Target: strain normal to the plane of Cd2TeSe (P3m1) equal to 0.70 %, tolerance 0.10 %. Variable: biaxial strain in the (0001) plane. Method: PBE+D3. Program: CP2K. Runs are available only at the following settings: -1.6, -0.8, +0.8 and +1.6 %.

First run: setting +1.6 %, result -1.38 %. The current result is too low. It is known that a crystal that is stretched in a plane usually gets thinner across it. Accordingly, +0.8 % is chosen next. Result: -0.70 %.

A straight line through the two most recent results crosses the target at approximately -0.85 %. Calculated at -0.8 %: 0.71 %. The tolerance is met. No further runs are made.